This section determines the biaxial strain in the (111) plane at which SiSn (zinc blende) has a density of 4.425 g/cm³, within 0.008 g/cm³, using r2SCAN in VASP 6.6.1. For this search, the permitted settings are -0.75, 0, +0.75 and +1.5 % and no others.

The first run, at 0 %, gives 4.481 g/cm³. So far the value is too high. Since stretching a crystal usually lowers its density, the next setting lies on the side that corrects this, and +1.5 % gives 4.376 g/cm³. According to a straight line through the last two runs, about +0.80 % should meet the target. The run at +0.75 %, the closest setting, gives 4.428 g/cm³. Since the result falls within the tolerance of the target, the search ends.